A search among crystals that contain tantalum for a prescribed volume per atom

Which of 11 crystals that contain tantalum has a volume per atom of 15.42 Å³, within 0.40 Å³? To answer this, the volume per atom is calculated candidate by candidate at the PBEsol level using VASP.

For each candidate, the mean atomic mass is available in advance and is shown below.

| candidate | structure | mean atomic mass (u) |
|---|---|---|
| TaN | WC type | 97 |
| ScTaN | P-3m1 | 80 |
| TaSi | P4/mmm | 105 |
| Ta2O5 | Pmmm | 63 |
| TaAs | I4_1md | 128 |
| TaSb | WC type | 151 |
| TaVN2 | P4/mmm | 65 |
| Ta3Au2AsO13 | P-6 | 64 |
| HfTaNO3 | Pmm2 | 70 |
| Ti3Ta | Cu3Au type | 81 |
| TaSn | rock salt | 150 |

Among crystals that contain tantalum, previous calculations show that a higher mean atomic mass generally accompanies a larger volume per atom. The selection is informed by this correlation.

The first candidate, TaSn, gives a volume per atom of 21.68 Å³.

As this exceeds the target, a crystal with a lower mean atomic mass is chosen next: TaN, with 97 u, which gives 10.65 Å³.

Joining the two most recent results with a straight line indicates a mean atomic mass of roughly 120 u. TaAs, at 128 u, is the closest remaining choice and returns 17.11 Å³.

The result is above the target, so TaSi, with a lower mean atomic mass of 105 u, is calculated next and gives 15.20 Å³.

The target is met by TaSi, at 15.20 Å³, after four runs.